The question is which of 11 crystals of space group R-3m that contain nitrogen has a band gap of 3.20 eV, to within 0.06 eV. The band gap is calculated for one candidate at a time with HSE06@PBE in GPAW. The geometries used here come from an earlier relaxation with PBEsol.

Known values of mean atomic mass for all candidates:

```
candidate,mean atomic mass (u)
Zr3Hf3N8,66
Ga4InN5,46
Hf5SiN8,74
Zr3Ge3N8,43
Ba2HN,72
Sr2HN,48
Ca2HN,24
Li4NCl,13
Al4InN5,29
Ba2NCl,81
ZrRuN2,55
```

As a guide: in earlier results for crystals of space group R-3m that contain nitrogen, a higher mean atomic mass usually came with a smaller band gap.

We begin with Zr3Ge3N8. Its band gap is calculated as 2.40 eV. Since that is too low, Ca2HN is run next for its lower mean atomic mass (24 u). It gives 3.21 eV. Ca2HN meets the target with 3.21 eV, after two runs in all.